We look for the biaxial strain in the (001) plane at which ZrPt3Si2Ge2 (Pm) has a mean nearest-neighbour distance of 2.5097 Å. A difference of 0.0006 Å is allowed. The runs use PBE in CP2K. Only a fixed set of settings can be used. These are -2, -1, 0, +1 and +2 %.

The first setting is 0 %. It gives 2.5064 Å. From physics we know that stretching a crystal usually moves its atoms apart. The current value is too low, so we move to +2 %. The result is 2.5135 Å. A straight line through the last two runs reaches the target at about +0.9 %. The nearest available setting is +1 %. It gives 2.5096 Å. That is within the tolerance, so the search stops here.